At what thickness of a film with (101) faces does the density of states near the Fermi level of FeNi (P4/mmm) reach 0.887 states/eV per atom, within 0.006 states/eV per atom? Calculations with PBE in VASP answer the question. The calculations could be run only at 6.2, 8.2, 10.3 and 12.3 Å.

The first run, at 6.2 Å, gives 0.928 states/eV per atom.

The first run sat at one end of the range of settings, and its result came out too high. That leaves settings on one side only. The next run, at 10.3 Å, gives 0.890 states/eV per atom.

It lies within the tolerance of the target. No further run is needed.